Target: an entropy at 298 K of 38.0 J/(K·mol of atoms) within 0.4 J/(K·mol of atoms), among 10 crystals of space group I4/mmm that contain palladium. Each candidate was calculated individually with PBEsol using VASP. Values of the mean nearest-neighbour distance from earlier calculations are collected below for all candidates.

| candidate | mean nearest-neighbour distance (Å) |
|---|---|
| ZrPd2Si2 | 2.47 |
| BaPd2P2 | 2.59 |
| CaPd2P2 | 2.47 |
| CaPd2Si2 | 2.56 |
| SrPd2P2 | 2.52 |
| CaPd2Ge2 | 2.64 |
| CaPd2As2 | 2.64 |
| InPd3 | 2.77 |
| SrPd2Si2 | 2.62 |
| AuPdSn | 2.75 |

Among crystals of space group I4/mmm that contain palladium, a larger mean nearest-neighbour distance has mostly gone with a higher entropy at 298 K in earlier results, and the selection was made accordingly. Starting with CaPd2As2, the entropy at 298 K comes out as 40.6 J/(K·mol of atoms). To lower the result, a candidate with a smaller mean nearest-neighbour distance was selected: BaPd2P2, with 2.59 Å. It gives 38.2 J/(K·mol of atoms). This crystal is the one sought, and the search ends after two runs.